At which strain along [100] under uniaxial stress does the band gap of Si3Ge3SnC (Cm) reach 0.376 eV, within 0.008 eV? Calculations with SCAN in VASP should answer this. The structures come from an earlier relaxation with PBEsol. The available settings are -1, 0, +1 and +2 %, and no others.

A first run at 0 % comes out at 0.352 eV. The value is below the target. To see which way the setting acts, we try −1 % and get 0.379 eV. Close enough to the target of 0.376 eV. The search ends after two runs.